### Target minimum direct gap of CsCaF3 (cubic perovskite): scan over biaxial strain in the (001) plane

The task was to find the biaxial strain in the (001) plane at which the minimum direct gap of CsCaF3 (cubic perovskite) reached 6.591 eV, within 0.010 eV. This was answered with calculations using PBE in CP2K. Calculations were possible only at 0, +1, +2 and +3 %, so the search was restricted to these settings.

The first run, at 0 %, gave 6.889 eV. The first result, obtained at the end of the available range, was too high. Only one direction was left to search, and +1 % was tried next. It gave 6.792 eV. A straight line through the last two runs reached the target at about +3.1 %. The nearest available setting was +3 %, which gave 6.591 eV. With 6.591 eV at +3 %, the target of 6.591 eV was met, after three runs.